## Picking one of the crystals of space group P4/mmm by its volume per atom

The question here is which of 10 crystals of space group P4/mmm has a volume per atom of 13.8 Å³, within 0.3 Å³, where the volume per atom is calculated with r2SCAN+D3(BJ)-ATM in the unnamed plane-wave code one candidate at a time.

The following table lists the mean atomic mass of all candidates, which is already available.

| candidate | mean atomic mass (u) |
|---|---|
| Zr2AsN | 67.84 |
| La2SeS | 97.21 |
| Ba2AlSbO6 | 51.94 |
| Pt8SiGe3 | 150.55 |
| NbV3N4 | 37.72 |
| BaCaTi2O6 | 36.91 |
| ZrTaC2 | 74.05 |
| Ba2ZrHfO6 | 64.04 |
| PdPt | 150.75 |
| ScAlN2 | 24.99 |

Earlier results for crystals of space group P4/mmm show that those with a higher mean atomic mass mostly have a larger volume per atom, and this guides which candidate to try next.

1. The search begins with Zr2AsN, at 16.3 Å³.
2. The target lies below this value. The next crystal should have a lower mean atomic mass, and BaCaTi2O6, at 36.91 u, is chosen. Its result is 12.0 Å³.
3. The linear estimate from the last two results is a mean atomic mass of about 49.86 u, so we take Ba2AlSbO6, whose mean atomic mass of 51.94 u is nearest among those left. It gives 12.8 Å³.
4. Because the result is too low, we choose Ba2ZrHfO6 next, whose mean atomic mass of 64.04 u is higher. Its value is 14.6 Å³.

The search is closed without a match. In the course of four runs, the computed results and the search rule together indicated that the crystal we want should have a mean atomic mass between 51.94 u and 64.04 u, yet none of the candidates still left to try has a mean atomic mass in that span. The closest we came was with Ba2ZrHfO6, at 14.6 Å³.